Among 12 films that contain mercury, one with an ionisation energy of 3.17 eV is sought. The tolerance is 0.04 eV. Candidates are calculated one after the other with r2SCAN in VASP 6.6.1. Earlier calculations give the mean nearest-neighbour distance of each candidate. The table lists them.

```
candidate,crystal structure,film,mean nearest-neighbour distance (Å)
HgS(10-10),wurtzite,7.2 Å,2.485
CdHg2Te3(11-20),P3m1,9.2 Å,2.778
KHgS(001),C2/m,21.3 Å,2.842
CdHg4S5(100),Imm2,4.2 Å,2.472
Mg3HgSe2S2(11-20),P3m1,10.4 Å,2.467
Cd4HgS5(11-20),R3m,4.1 Å,2.465
ZnHgSe2(11-20),R3m,4.1 Å,2.437
ZnHgS2(11-20),R3m,4.0 Å,2.313
Cd2HgTe2Se(11-20),P3m1,4.5 Å,2.683
Hg3Te2Se(100),I-4m2,4.5 Å,2.691
GaHgSbTe(11-20),R3m,6.6 Å,2.661
Cd2HgTe2S(010),Imm2,4.5 Å,2.632
```

The candidates are films that contain mercury. For such films that contain mercury, earlier results link a larger mean nearest-neighbour distance with a lower ionisation energy in most cases. The choice relies on this link.

Cd2HgTe2Se(11-20) is calculated first. Its ionisation energy is 5.59 eV. This lies above the target. The search moves to a larger mean nearest-neighbour distance. The candidate is CdHg2Te3(11-20) (2.778 Å), and it gives 5.27 eV. The result is too high. Next comes KHgS(001), with a larger mean nearest-neighbour distance of 2.842 Å. Its value is 3.18 eV. It matches the target of 3.17 eV. The search stops after three runs.